This entry finds the share of Se replaced by S at which the lattice parameter a of AgBiSe2 (R-3m) reaches 4.08 Å, within 0.01 Å. Calculations with r2SCAN+D4 in the unnamed code supply each value. Runs are possible at 0, 12.5, 50, 75 and 100 % only.

The first run, at 0 %, gives 4.15 Å.

The first result, from a setting at the end of the range, lies above the target. The remaining settings all lie on one side, and the search picks 12.5 % from them. This run returns 4.13 Å.

A linear estimate from the last two runs puts the target near 44 %. The run at 50 %, the closest setting available, gives 4.08 Å.

This meets the target of 4.08 Å within the tolerance, so no further run follows.